At which biaxial strain in the (100) plane does the strain normal to the plane of Si2GeO6 (C222) come to -1.4 %, within 0.2 %? We determine this with PBEsol in VASP. Only the settings -2, -1, +1 and +2 % are open to calculation.

A first calculation at -2 % gives 2.0 %.
The current result is too high. It is known that a crystal that is stretched in a plane usually gets thinner across it. The search accordingly steps to -1 %, where the value becomes 1.0 %.
A straight line through the two latest results crosses the target near +1.4 %. We therefore calculate at +1 %, the nearest setting, and get -1.0 %.
The last step goes the right way but not far enough, so we continue to +2 % and obtain -2.0 %.
The target of -1.4 % lies between the results for +1 % and +2 %, two neighbouring settings, but neither result falls within the tolerance. The closer of the two is +1 %, with -1.0 %. A straight line between both results reaches the target at about +1.4 %.